Using VASP and PBE, we sought the biaxial strain in the (110) plane at which the density of TiN (rock salt) comes to 5.27 g/cm³, with a tolerance of 0.01 g/cm³. No setting other than -0.5, 0, +0.5 and +1 % can be run.

The first run, at −0.5 %, gives 5.38 g/cm³. +0.5 % is run next, because the value is too high and stretching a crystal usually lowers its density. It gives 5.31 g/cm³. A linear estimate from the last two runs puts the target at about +1.07 %, so we run the closest setting, +1 %, and get 5.27 g/cm³. The result is within tolerance, which ends the search after three runs.